For Al8Sb4AsP3 (R3m), the strain along [11-20] under uniaxial stress is varied until the volume per atom comes to 25.525 Å³ within 0.010 Å³. Runs use SevenNet with SevenNet-0. Each run must use one of the following settings: 0, +1, +2 and +3 %.

The first run, at 0 %, gives 25.229 Å³. So far the value is too low. Given that stretching a crystal usually gives it more volume, +2 % is run next and produces 25.428 Å³. A straight line through the last two runs reaches the target at about +3.0 %. The nearest available setting, +3 %, gives 25.525 Å³. The result lies within the tolerance of the target, and the search stops after three runs.

All runs from the steps above are collected here in the order of execution.

```
strain (%)	volume per atom (Å³)
0	25.229
2	25.428
3	25.525
```